Objective: find the strain along [100] under uniaxial stress at which the mean nearest-neighbour distance of LaYAl2O6 (I-42m) reaches 1.9897 Å within 0.0008 Å. Each run is a PBEsol calculation in VASP 6.6.1. Runs are available only at the following settings: -3.6, -2.4, -1.2 and 0 %.

Run 1, at 0 %: 1.9930 Å.

As stretching a crystal usually moves its atoms apart, a value that is too high indicates on which side to continue. The next run uses −2.4 % and yields 1.9830 Å.

A straight line through the last two runs reaches the target at about −0.8 %. The nearest available setting is −1.2 %, which gives 1.9892 Å.

The search is terminated: the tolerance is satisfied after three runs.